# The strain along [0001] under uniaxial stress at which AlH3 (R-3c) reaches a chosen uniaxial stress

Problem: find the strain along [0001] under uniaxial stress for which the uniaxial stress of AlH3 (R-3c) is 1.0 GPa, within 0.2 GPa. Method: calculations with PBE, carried out in VASP. Only the settings -2, -1, +1 and +2 % are available for the runs, so the answer has to be one of these.

At -2 %, the first calculation gives -2.0 GPa.

The value so far is too low. Since more stretching needs more tensile stress, the next setting to try is -1 %, which gives -1.0 GPa.

From a straight line through the two latest points, the target should be near +1.0 %. At +1 %, the nearest possible setting, we get 1.0 GPa.

The search is therefore complete after three runs, with the result within the tolerance.